# Target ionisation energy within a set of sheets that contain indium

The task is to find, among 11 sheets that contain indium, one with an ionisation energy of 5.449 eV within 0.070 eV. The ionisation energy is calculated with PBE+D3(BJ) in Quantum ESPRESSO, candidate by candidate. For each candidate, the band gap from earlier calculations is listed below.

| candidate | form | band gap (eV) |
|---|---|---|
| InTe | turned 180°, Te over a hollow | 0.93 |
| InBiSe3 | single layer | 0.65 |
| InSb2S4Cl | single layer | 1.64 |
| In2PBr | single layer | 0.30 |
| GaInSeS | parallel, Se over S | 1.18 |
| LiInI2Br2 | 2 layers | 1.56 |
| InBrO | single layer | 2.37 |
| InCuTe2 | 2 layers | 0.42 |
| In4Se3S | 2 layers | 1.17 |
| InAgCl4 | single layer | 2.04 |
| In8Se5S3 | single layer | 1.74 |

Earlier results for sheets that contain indium show that those with a larger band gap mostly have a higher ionisation energy. This guides the choice.

Starting with GaInSeS, we obtain an ionisation energy of 5.838 eV. Since the value is too high, we pick InTe, whose band gap is smaller at 0.93 eV. The result is 4.972 eV. Linear estimate from the last two results: band gap about 1.07 eV. Nearest remaining: In4Se3S, with 1.17 eV, giving 5.719 eV. The search has ended without a match. The results so far and the search rule put the wanted band gap between 0.93 eV and 1.17 eV, but no untried candidate falls in that range. The closest result came from In4Se3S, with 5.719 eV.